### Biaxial strain in the (100) plane needed to reach a target volume per atom for Cu3SbS4 (I-42m)

Using the unnamed code with HSE06, we look for the biaxial strain in the (100) plane at which the volume per atom of Cu3SbS4 (I-42m) comes to 20.01 Å³, to within 0.02 Å³. Runs are possible only at 0, +0.8, +1.6 and +2.4 %.

A first calculation at 0 % returns 19.71 Å³. So far the result is too low. Because stretching a crystal usually gives it more volume, the search turns to +0.8 %. The run there gives 19.83 Å³.

Not yet far enough. At +1.6 %, further along, the value is 19.95 Å³. Moving further in the same direction, a run at +2.4 % yields 20.06 Å³. Neither +1.6 % nor +2.4 % hits the target of 20.01 Å³ within the tolerance, although the two neighbouring settings bracket it. With 20.06 Å³, +2.4 % comes closest. On a straight line between their results, the target falls at about +2.04 %.